Reaching a target volume per atom in Ni2PdRuGe4 (Pm) by varying the biaxial strain in the (001) plane

The question: at which biaxial strain in the (001) plane does the volume per atom of Ni2PdRuGe4 (Pm) reach 14.43 Å³, within 0.01 Å³? Calculations with r2SCAN in VASP 6.6.1 answer it. Runs are available only at 0, +0.5, +1 and +1.5 %.

At +0.5 %, the first run yields 14.49 Å³. So far the value is too high. We know that stretching a crystal usually gives it more volume. The search therefore moves to 0 %. The result is 14.42 Å³. This falls within the tolerance. No further runs are needed.